Among 13 films that contain oxygen, we seek one with an electron affinity of 0.869 eV, allowing a deviation of 0.200 eV. Each candidate is calculated separately with PW91, using SIESTA 5.4.2. Structural relaxation was done in a separate, earlier step with PBEsol, and the values here were computed on the resulting structures. For each candidate, the band gap is already available from earlier calculations and is collected in the table that follows.

```json
[
  {"candidate": "HfSO(001)", "crystal structure": "P2_13", "film": "5.7 Å", "band gap (eV)": 2.626},
  {"candidate": "Si2N2O(110)", "crystal structure": "–", "film": "9 Å, N at the surface", "band gap (eV)": 3.650},
  {"candidate": "V2O5(010)", "crystal structure": "Pmmn", "film": "11.6 Å", "band gap (eV)": 1.215},
  {"candidate": "RhAgO2(10-10)", "crystal structure": "P6_3/mmc", "film": "7.9 Å", "band gap (eV)": 0.199},
  {"candidate": "SnSiO4(110)", "crystal structure": "C222_1", "film": "15.3 Å", "band gap (eV)": 2.570},
  {"candidate": "HfSnO4(100)", "crystal structure": "Cmmm", "film": "10.2 Å", "band gap (eV)": 1.097},
  {"candidate": "Li2MnO2(0001)", "crystal structure": "P-3m1", "film": "5.2 Å", "band gap (eV)": 0.828},
  {"candidate": "Sr2ZrHfO6(100)", "crystal structure": "I4/m", "film": "5.7 Å", "band gap (eV)": 3.995},
  {"candidate": "LiAlO2(001)", "crystal structure": "P4_12_12", "film": "4.7 Å", "band gap (eV)": 3.574},
  {"candidate": "ScZnInO4(11-20)", "crystal structure": "R3m", "film": "8.5 Å", "band gap (eV)": 1.995},
  {"candidate": "ZrTiO4(110)", "crystal structure": "C2/m", "film": "7.3 Å", "band gap (eV)": 3.367},
  {"candidate": "Si4PN3O2(110)", "crystal structure": "–", "film": "9 Å, P at the surface", "band gap (eV)": 1.860},
  {"candidate": "Sc2O3(11-20)", "crystal structure": "R3m", "film": "5.1 Å", "band gap (eV)": 3.607}
]
```

For films that contain oxygen, earlier results show that the band gap and the electron affinity mostly move in opposite directions, with a larger band gap usually meaning a smaller electron affinity. This pattern guided which candidates were tried. For HfSnO4(100), the first crystal tried, the result is 6.181 eV. The result is too high. A crystal with a larger band gap is chosen next, namely Sr2ZrHfO6(100), with 3.995 eV, and the calculation gives 0.918 eV. This crystal is the one that was looked for, and the search stopped here.